I searched for the share of Si replaced by Pb at which the lattice parameter c of SiGeSn2 (P3m1) is 7.3725 Å, give or take 0.0200 Å, using PET-OMAD-S in UPET. For the setting itself, the options are limited to 0, 25, 50, 75 and 100 %.

Starting at 0 %, the calculation gave 7.1685 Å.

After the first result came back too low at an end of the range, the search could only go one way. 50 % was next in line and returned 7.2685 Å.

That went the right way but not far enough, so I went further, to 100 %. It gave 7.4938 Å.

Going by a straight line through the last two points, about 73 % should hit the target. The nearest setting, 75 %, gave 7.3638 Å.

With that, the target of 7.3725 Å is met within the tolerance, and the search is done.

I have put every run mentioned above into the table below, listed in the order they were carried out.

<table>
<tr><th>share replaced (%)</th><th>c (Å)</th></tr>
<tr><td>0</td><td>7.1685</td></tr>
<tr><td>50</td><td>7.2685</td></tr>
<tr><td>100</td><td>7.4938</td></tr>
<tr><td>75</td><td>7.3638</td></tr>
</table>